Sought here is the thickness of a hydrogen-capped film with (010) faces that gives Si3Sn (Fmm2) a band gap of 1.3 eV within 0.1 eV. The values come from rSCAN in VASP. Prior to these calculations, r2SCAN was used to relax the structures. At settings other than 4.8, 9.6, 14.5 and 19.3 Å, no runs can be done.

First run: 14.5 Å, giving 0.7 eV. That is too low, and one run does not show which way to go, so a second run follows at 19.3 Å. It gives 0.6 eV. The last step led away from the target. Reversing to 9.6 Å gives 0.9 eV. Moving further in the same direction, a run at 4.8 Å yields 1.3 eV. This falls within the tolerance, so the search for 1.3 eV ends with four runs.